This entry searches 11 films that contain zirconium for a work function of 3.29 eV, within 0.07 eV. Each candidate is calculated in turn with PBEsol in VASP 6.6.1. The table lists the mean nearest-neighbour distance of each candidate, taken from earlier calculations.

<table>
<tr><th>candidate</th><th>crystal structure</th><th>film</th><th>mean nearest-neighbour distance (Å)</th></tr>
<tr><td>Zr2Ni(101)</td><td>I4/mcm</td><td>8.0 Å</td><td>2.5892</td></tr>
<tr><td>ZrPtSi(001)</td><td>Pnma</td><td>15.1 Å</td><td>2.5563</td></tr>
<tr><td>ZrTiCN(110)</td><td>P4/mmm</td><td>4.5 Å</td><td>2.1144</td></tr>
<tr><td>ZrSiSe(100)</td><td>P4/nmm</td><td>9.0 Å</td><td>2.6388</td></tr>
<tr><td>Zr2Ag(001)</td><td>I4/mmm</td><td>6.0 Å</td><td>2.9367</td></tr>
<tr><td>ZrTi2N3(110)</td><td>I4/mmm</td><td>8.7 Å</td><td>2.0561</td></tr>
<tr><td>ZrTaC2(10-10)</td><td>R-3m</td><td>3.7 Å</td><td>2.1262</td></tr>
<tr><td>Zr3Hf2N5(010)</td><td>Immm</td><td>9.1 Å</td><td>2.1898</td></tr>
<tr><td>Zr2ZnAl2Ni(010)</td><td>C2/m</td><td>3.8 Å</td><td>2.5750</td></tr>
<tr><td>Zr4ZnPt(100)</td><td>C2/m</td><td>5.4 Å</td><td>2.7534</td></tr>
<tr><td>ZrAuPd(110)</td><td>–</td><td>10 Å, Pd at the surface</td><td>2.7220</td></tr>
</table>

For films that contain zirconium, the mean nearest-neighbour distance and the work function mostly rise together. Earlier results show this. The choice of the next candidate follows it.

ZrAuPd(110) is calculated first. It gives 4.23 eV. Above the target. The search turns to ZrTaC2(10-10), whose mean nearest-neighbour distance is 2.1262 Å, a smaller value. Its result is 3.25 eV. The search ends with this crystal, after two runs. Its result is within the tolerance.